**The pressure at which InB2As3 (P-6m2) reaches the density I was after**

My question here is simple: what pressure brings the density of InB2As3 (P-6m2) to 5.9 g/cm³, give or take 0.1 g/cm³? To find out, I ran PBE+D3(BJ) calculations in VASP 6.6.1. The settings available to me were limited to 0, 1, 2 and 4 GPa.

My first run, at 0 GPa, gives 5.5 g/cm³. So far the value was too low. It is well established that pressure raises the density, so the next setting to try was 2 GPa, and it gave 5.7 g/cm³. By a straight line through the last two points, the target should lie around 4.0 GPa. At 4 GPa, the nearest setting, the result is 5.9 g/cm³. This is within the tolerance, so the search is over.

For completeness, here are all the runs described above, in the order I made them.

| pressure (GPa) | density (g/cm³) |
|---|---|
| 0 | 5.5 |
| 2 | 5.7 |
| 4 | 5.9 |